**Picking a crystal with a given minimum direct gap from crystals of three elements**

Goal: among 14 crystals of three elements, find one whose minimum direct gap is 1.42 eV, allowing 0.04 eV either way. We run optB88-vdW in SIESTA for one candidate at a time. The crystal structures had been relaxed with r2SCAN+D3(BJ) before these calculations. For each candidate the mean atomic mass is already available:

| candidate | structure | mean atomic mass (u) |
|---|---|---|
| B2PN | Amm2 | 16.7 |
| Ga8Se5S3 | Cm | 65.6 |
| ZnSn5O6 | P4mm | 62.9 |
| In4Se3S3 | P2/m | 79.2 |
| Mo2SeS3 | P2_1/m | 61.2 |
| In3Se2S | Cm | 89.1 |
| WMoS4 | Cm | 68.0 |
| MgSn5O6 | P4mm | 59.5 |
| HfSeS | P2_1/m | 96.5 |
| AsPO4 | Pnma | 28.3 |
| Mo2SeS3 | Imm2 | 61.2 |
| GaInSe2 | P3m1 | 85.6 |
| PtSn2S6 | C2/m | 69.4 |
| HfSeS | C2/m | 96.5 |

To choose among the candidates, we lean on earlier results for crystals of three elements. In those, a higher mean atomic mass mostly came with a smaller minimum direct gap.

We start with Ga8Se5S3, which gives 1.21 eV. Since that falls short, we go for a lower mean atomic mass. Mo2SeS3 (P2_1/m), with a mean atomic mass of 61.2 u, gives 1.45 eV. The result falls inside the tolerance, so this crystal is the one we were after.